Among 11 films that contain palladium, we look for one whose maximum atomic spin moment is 3.05 μB, give or take 0.10 μB, using PBE in SIESTA to calculate one candidate after another. The atomic positions and cell shapes were taken from PBEsol relaxations done beforehand. From earlier calculations, the density of states near the Fermi level of each candidate is already known:

```
candidate,crystal structure,film,DOS within 0.2 eV of the Fermi level (states/eV per atom)
NiAuPd2(110),–,"8 Å, Au at the surface",1.35
Co2Ni3Pd(100),–,"8 Å, Co at the surface",1.30
Ni5Pd(100),–,"8 Å, Ni at the surface",1.67
InNi6Pd(110),–,"8 Å, In at the surface",1.51
FePdRu6(0001),–,"8 Å, Pd at the surface",1.08
Co2Pd(0001),–,"12 Å, Pd at the surface",0.87
Ni6PdPt(110),–,"8 Å, Pt at the surface",1.70
Fe2CoPd(110),P4/mmm,7.6 Å,0.84
MnCrNiPd(110),–,"8 Å, Cr at the surface",1.07
Fe3Pd(110),Fm-3m,4.1 Å,0.95
Mn2NiPd(110),–,"8 Å, Mn at the surface",0.54
```

The search is guided by earlier results for films that contain palladium, in which a higher density of states near the Fermi level usually came with a smaller maximum atomic spin moment. The first candidate is InNi6Pd(110), with a maximum atomic spin moment of 0.61 μB. That is too low, so the next candidate should have a lower density of states near the Fermi level: Fe2CoPd(110), at 0.84 states/eV per atom. It gives 3.09 μB. This is the crystal the search was looking for, found after two runs.